Minimum direct gap among crystals of space group P-3m1

Which of 12 crystals of space group P-3m1 has a minimum direct gap of 0.5 eV, within a tolerance of 0.1 eV? To answer this, the minimum direct gap is computed for each candidate in turn with PBEsol in PySCF. The crystal structures used in these calculations had previously been relaxed with PBE. The mean atomic mass of each candidate is already known and is listed in the following table.

| candidate | mean atomic mass (u) |
|---|---|
| Y2O3 | 45 |
| BaCd2P2 | 85 |
| Sc2GaN3 | 34 |
| LaScAl2O6 | 33 |
| ScAl2GaO6 | 26 |
| YScAl2O6 | 28 |
| LuScAl2O6 | 37 |
| Ge2PbTe3 | 123 |
| Pb3SeS2 | 127 |
| La2TeS2 | 94 |
| Sc2InN3 | 41 |
| ScAl2InO6 | 31 |

Earlier results for crystals of space group P-3m1 show that those with a higher mean atomic mass mostly have a smaller minimum direct gap, and this tendency guides the choice of candidates.

For Y2O3, the first candidate, the minimum direct gap is found to be 4.3 eV.

This result is too high, so a crystal with a higher mean atomic mass is taken next: Ge2PbTe3, whose mean atomic mass is 123 u. It gives 0.5 eV.

This crystal thus satisfies the condition of the search, which ends here.